## Selecting from crystals of space group P-3m1 that contain sulfur by mean nearest-neighbour distance

Which of 12 crystals of space group P-3m1 that contain sulfur has a mean nearest-neighbour distance of 2.45 Å, within 0.03 Å? We calculate the mean nearest-neighbour distance candidate by candidate with PBE in SIESTA. The candidates and their known mean atomic mass are:

\begin{tabular}{lr}
\hline
candidate & mean atomic mass (u) \\
\hline
Cs2BaZrS4 & 78 \\
LiCrS2 & 31 \\
NaVS2 & 35 \\
BaAg2S2 & 83 \\
Sn2PbS3 & 90 \\
Sc2GaInS6 & 47 \\
K3NaS2O8 & 24 \\
La2S3 & 75 \\
Zr2SN2 & 49 \\
Nb4BPS2 & 60 \\
Y2NbTe2S & 93 \\
CdSn2S3 & 74 \\
\hline
\end{tabular}

Earlier results indicate that, among crystals of space group P-3m1 that contain sulfur, the mean nearest-neighbour distance is mostly larger when the mean atomic mass is higher. We let this guide the search.

The search opens with Sn2PbS3. Its mean nearest-neighbour distance is 2.95 Å.

The result lies above the target. We move to a lower mean atomic mass and choose Zr2SN2 (49 u), which yields 2.28 Å.

A linear estimate from the last two results places the target near a mean atomic mass of 59 u. We take Nb4BPS2, the closest remaining candidate at 60 u, and obtain 2.44 Å.

The value meets the target of 2.45 Å within the tolerance, so this crystal is the one we want.